Calculations with PET-MAD-S 1.6 in UPET were used to find at which shear strain between [100] and [001] the mean nearest-neighbour distance of WMo (Cmmm) came to 2.698 Å, within 0.003 Å. Runs were possible only at 0, +1.5, +3 and +4.5 %.

At 0 %, the first result was 2.736 Å. Starting from an extreme setting gave a value that was too high. With every remaining setting on one side, +1.5 % was tried next, and the result was 2.717 Å. A straight line through the last two runs reached the target at about +3.0 %. The nearest available setting was +3 %, which gave 2.697 Å. The result matched the target of 2.698 Å within the tolerance, and no further runs were made.